## Lattice parameter c of GaCuSe2 (I-42d) as a function of pressure

For GaCuSe2 (I-42d), which pressure gives a lattice parameter c of 10.932 Å? Within 0.010 Å is close enough. Calculations with WC in GPAW 26.7.0 will tell. The available settings are 0, 2, 4 and 6 GPa. No others can be run.

Run one, at 2 GPa, returns 11.022 Å.

The result so far is too high. Physics gives a guide here: pressure usually shortens the lattice parameters. Following it, we choose 6 GPa and obtain 10.860 Å.

From the last two runs, a linear estimate gives roughly 4.2 GPa. The closest setting we can use is 4 GPa. There the value is 10.937 Å.

That is close enough to 10.932 Å. The search stops after three runs.